11 crystals that contain thallium. Looking for a minimum direct gap of 2.77 eV (within 0.20 eV). One calculation per candidate, G0W0@PBE in VASP. Geometry came from an earlier relaxation with PBE, not with the method used here.

Mean atomic mass for all candidates, known beforehand:

| candidate | mean atomic mass (u) |
|---|---|
| Tl2SiF6 (Fm-3m) | 61.2 |
| HfTl2As2S6 (P-3) | 84.5 |
| TlCl (rock salt) | 119.9 |
| GaTlF4 (I-4m2) | 58.3 |
| VTl3Se4 (I-43m) | 122.5 |
| YTlO3 (R32) | 68.3 |
| Tl2SnPbI6 (P4/m) | 149.6 |
| KTlBr2 (P-3m1) | 100.8 |
| Tl3SbS3 (R3m) | 118.7 |
| TlBr (rock salt) | 142.1 |
| KTlCl2 (P-3m1) | 78.6 |

We pick using a trend seen before in crystals that contain thallium. Those with a higher mean atomic mass mostly have a smaller minimum direct gap. The trend is not assumed beyond crystals that contain thallium.

1. First calculation, Tl3SbS3: 2.23 eV.
2. Too low a result points to a lower mean atomic mass, and HfTl2As2S6, at 84.5 u, is calculated next, yielding 2.71 eV.

This is the one. We stop here.